Here the candidates are 13 crystals of space group R-3m, and the target is a mean nearest-neighbour distance of 2.840 Å within 0.060 Å. We compute it with PET-OMat-S in UPET for one crystal at a time.

The mean atomic mass is already known for every candidate and is listed below.

```
candidate,mean atomic mass (u)
Zr3NbC4,51.83
TaNbCN,74.97
ZnCN2,26.35
K5CuSb2,62.82
Co4Rh,67.73
NiIr3Si8,71.67
Zr2HfCrF12,40.06
Ta2Nb2WB5,78.56
Co3GeSnS2,61.75
RbBiS2,89.64
LiHF2,11.49
InNi,86.76
Mn2Ni3O5,36.60
```

Among crystals of space group R-3m, a higher mean atomic mass has so far mostly gone with a larger mean nearest-neighbour distance. This guides the choice of the next candidate. We start with TaNbCN and obtain 2.205 Å. With the value too low, the next choice is RbBiS2, which has a higher mean atomic mass of 89.64 u and gives 2.994 Å. From the last two results, a linear estimate gives a mean atomic mass of about 86.78 u. Among the crystals not yet calculated, InNi is closest with 86.76 u. Its result is 2.680 Å. After three runs, we can close the search without a hit. The results and the guiding rule place the wanted mean atomic mass between 86.76 u and 89.64 u, and no remaining candidate lies there. The nearest value we found belongs to RbBiS2, with 2.994 Å.